Dependence of the Debye temperature of NaMgAs (P4/nmm) on share of Mg replaced by Zn

For NaMgAs (P4/nmm), the share of Mg replaced by Zn is sought at which the Debye temperature equals 277.59 K, with a tolerance of 1.00 K. The values are obtained from calculations with PET-OMAD-S in UPET 0.3.1. The set of permitted settings comprises 0, 25, 50, 75 and 100 % and nothing beyond these.

The search begins at 100 %, where the result is 272.78 K. Because the initial run employed an extreme setting and its result fell short of the target, the search can continue in one direction only. The setting 50 % is taken next and yields 287.21 K. According to a linear estimate from the last two runs, the target lies at about 83 %. The calculation is carried out at 75 %, the nearest available setting, and produces 277.32 K. This value lies within the tolerance, and the search concludes.

For reference, the runs are tabulated below in the order of their execution.

```json
[
  {"share replaced (%)": 100, "elastic Debye temperature (K)": 272.78},
  {"share replaced (%)": 50, "elastic Debye temperature (K)": 287.21},
  {"share replaced (%)": 75, "elastic Debye temperature (K)": 277.32}
]
```